Adjusting the share of La replaced by Y to reach a required density of LaN (rock salt)

A density of 6.7 g/cm³, within 0.1 g/cm³, is targeted for LaN (rock salt) by varying the share of La replaced by Y. All runs were made in the unnamed code with PBEsol. Calculations can be carried out at 0, 25, 50, 75 and 100 % only.

The initial run was done at 75 % and yields 6.3 g/cm³. Too low a value is obtained. To find the direction, a further run was made at 25 %, with a result of 6.8 g/cm³. This falls within the tolerance, so the search is complete after two runs. If the runs are interpolated, exactly 6.7 g/cm³ corresponds to about 35.0 %.